We search for the pressure that brings the lattice parameter a of Sb (Pm-3m) to 3.032 Å. The tolerance is 0.002 Å. All runs use LDA in Quantum ESPRESSO 7.5. The runs are limited to 0, 0.5, 1, 1.5 and 2 GPa.

The first run, at 1 GPa, gives 3.024 Å. The current value is too low. The next setting follows from physics, because pressure usually shortens the lattice parameters. We choose 0 GPa. It yields 3.040 Å. A straight line through the last two runs reaches the target at about 0.50 GPa. The nearest available setting is 0.5 GPa. It gives 3.032 Å. The result lies within the tolerance. No further runs are needed.

All runs described above are listed here in order.

| pressure (GPa) | a (Å) |
|---|---|
| 1 | 3.024 |
| 0 | 3.040 |
| 0.5 | 3.032 |